**Search among crystals of space group P3m1 for a given density of states at the Fermi level**

Of 11 crystals of space group P3m1, one with a density of states at the Fermi level of 0.59 states/eV per atom, within 0.02 states/eV per atom, is sought. Each candidate is calculated in turn with PBE in GPAW 26.7.0. Values of volume per atom from earlier calculations are as follows.

```json
[
  {"candidate": "Al3Sb2N", "volume per atom (Å³)": 22.87},
  {"candidate": "ZnCuO2", "volume per atom (Å³)": 12.10},
  {"candidate": "TaWC2", "volume per atom (Å³)": 13.49},
  {"candidate": "GeSn3", "volume per atom (Å³)": 33.11},
  {"candidate": "ZrSiGe2", "volume per atom (Å³)": 25.12},
  {"candidate": "WMoC2", "volume per atom (Å³)": 12.62},
  {"candidate": "TiTaCN", "volume per atom (Å³)": 10.95},
  {"candidate": "SiSn3", "volume per atom (Å³)": 31.97},
  {"candidate": "ZrSiSnC", "volume per atom (Å³)": 19.26},
  {"candidate": "AlGaAsN", "volume per atom (Å³)": 17.20},
  {"candidate": "HfSiSnC", "volume per atom (Å³)": 18.27}
]
```

Among crystals of space group P3m1, a larger volume per atom has mostly gone with a lower density of states at the Fermi level in earlier results. The choice of candidate follows this trend.

1. For HfSiSnC, the first candidate, the density of states at the Fermi level is 0.68 states/eV per atom.
2. The result exceeds the target. Next: Al3Sb2N, whose volume per atom is larger (22.87 Å³). Result: 0.19 states/eV per atom.
3. Linear estimate from the last two results: volume per atom about 19.11 Å³. Closest remaining candidate: ZrSiSnC, at 19.26 Å³. Result: 0.58 states/eV per atom.

The target is 0.59 states/eV per atom, and this crystal meets it. Total: three runs.